The following runs, performed with BLYP in VASP 6.6.1, seek the biaxial strain in the (001) plane that brings the band gap of CsAs4F13 (I-4) to 5.328 eV, with a tolerance of 0.005 eV. The structural parameters on which these values rest were obtained in an earlier relaxation with PBEsol. Calculations are available only at the following settings: -3, -2, -1 and 0 %.

At -2 %, the initial calculation yields 5.365 eV. Being too high, this value calls for a second run, since the direction cannot be inferred from one point. At -3 % the result is 5.328 eV. With this result inside the tolerance, the search is complete after two runs.